## Target maximum zone-centre phonon frequency without LO shift within a set of crystals of space group P-6

Which of 11 crystals of space group P-6 has a maximum zone-centre phonon frequency without LO shift of 248.61 cm⁻¹, within 20.00 cm⁻¹? We calculate the maximum zone-centre phonon frequency without LO shift for one candidate at a time, with SevenNet-0 in SevenNet 0.13.0.

The mean nearest-neighbour distance of each candidate is known from earlier calculations:

```
candidate     mean nearest-neighbour distance (Å)
V3Ga3N8                                      1.81
TiTaVN3                                      2.03
Zr3Co3SiGe2                                  2.54
TiTa2Nb2MoN6                                 2.07
Hf2Ru2AsP                                    2.53
HfTaVN3                                      2.12
Ta5NbN6                                      2.10
Ta5NbC6                                      2.14
ZrTaVN3                                      2.14
NaMgPt4                                      2.81
Ba2CuSe3                                     2.60
```

The choice is guided by earlier results for crystals of space group P-6: there, a larger mean nearest-neighbour distance mostly means a lower maximum zone-centre phonon frequency without LO shift.

ZrTaVN3 comes first and gives 578.90 cm⁻¹. Since the value is too high, we pick Ba2CuSe3, whose mean nearest-neighbour distance is larger at 2.60 Å. The result is 246.98 cm⁻¹. The target of 248.61 cm⁻¹ is met, and the search ends with this crystal.